Which of the crystals of space group Fm-3m that contain fluorine has the wanted density

Which of 11 crystals of space group Fm-3m that contain fluorine comes to a density of 5.010 g/cm³, give or take 0.070 g/cm³? To find out, MACE-MPA-0 calculations in MACE 0.3.16 are run for one candidate at a time. For each candidate, the table gives the mean atomic mass, which is known in advance.

```
candidate	mean atomic mass (u)
Rb2NaFeF6	36.4
Cs2NaFeF6	45.9
Rb2KScF6	36.9
Cs2NaAlF6	43.0
KTl2MoF6	65.8
K2TlRuF6	49.8
Cs2NaMoF6	49.9
Cs2TlMoF6	68.0
Rb3CeF6	51.1
K2NaFeF6	27.1
Cs2HgMoF6	67.6
```

Within crystals of space group Fm-3m that contain fluorine, previous results suggest that a higher mean atomic mass usually comes with a higher density, so the mean atomic mass serves as a guide.

Starting with Cs2HgMoF6, the calculation gives 4.354 g/cm³.

Since the result lies below the target, the next candidate should have a higher mean atomic mass. The crystal Cs2TlMoF6, with 68.0 u, gives 4.973 g/cm³.

The result lies within the allowed deviation from the target, and this crystal ends the search.